The task is to find the biaxial strain in its plane that brings the density of states near the Fermi level of GaHgSeS (single layer) to 0.336 states/eV per atom within 0.006 states/eV per atom. I use r2SCAN in VASP for each run. The geometries come from a prior relaxation with PBE. Runs are only possible at -1, 0, +1 and +2 %.

I start at +2 %, which gives 0.449 states/eV per atom. Starting from the extreme setting gave a value that is too high, so I move inward to +1 %. The result is 0.386 states/eV per atom. A linear estimate from the last two runs puts the target at about +0.2 %. I use the nearest setting, 0 %, and obtain 0.356 states/eV per atom. I draw a straight line through the last two results. It meets the target near -0.7 %, so I run at -1 %, the closest setting, and get 0.336 states/eV per atom. I am now within the tolerance of the target and stop after four runs.